This search addresses the pressure at which Al2GaInN4 (P4/mmm) attains a band gap of 2.503 eV (tolerance 0.010 eV), using GPAW 26.7.0 at the GLLB-SC level. The geometries used here were obtained from an earlier relaxation with PBEsol. No settings other than 0, 2, 4 and 8 GPa were available for the calculations.

An initial run at 0 GPa yields 2.382 eV. The value from the first run at an extreme setting was found to be too low, which left settings on one side only. 2 GPa was taken next and gave 2.445 eV.

From a straight line through the two most recent results, the target is expected at about 3.8 GPa. At 4 GPa, the nearest available setting, 2.502 eV is obtained. The result falls within the tolerance, and the search was terminated at this point.